We seek the biaxial strain in the (001) plane at which SiGe4 (Imma) has a mean nearest-neighbour distance of 2.442 Å, within 0.003 Å. The answer comes from PET-OMat-S calculations in UPET. We can compute results at -3, -1.5, 0, +1.5 and +3 %, and at no other setting.

A first run at 0 % gives 2.459 Å.

The current result is too high. Because stretching a crystal usually moves its atoms apart, the search turned to -3 %, which gave 2.429 Å.

The last two runs define a straight line. It meets the target near -1.7 %. The nearest setting we can use is -1.5 %, which gives 2.444 Å.

The value falls within the tolerance. The search took three runs in all.